Determination of the share of Al replaced by In at which AlN (rock salt) attains a prescribed band gap

It is asked at which share of Al replaced by In the band gap of AlN (rock salt) reaches 1.14 eV, within 0.20 eV. The question is answered by calculations with PBE+D3 in CP2K. The settings open to calculation are restricted to 0, 25, 50, 75 and 100 %.

The first run, at 25 %, gives 1.83 eV.

This exceeds the target, but one run alone does not reveal how the value responds to the setting. A second run at 0 % gives 4.52 eV.

The direction of the last step must be reversed, and the run at 75 %, on the other side, gives 0.36 eV.

A straight line drawn through the last two points meets the target at about 61 %. The next run is carried out at the nearest available setting, 50 %, with the result 1.10 eV.

The target of 1.14 eV is reached at 50 %, where 1.10 eV is found, and the search is concluded after four runs.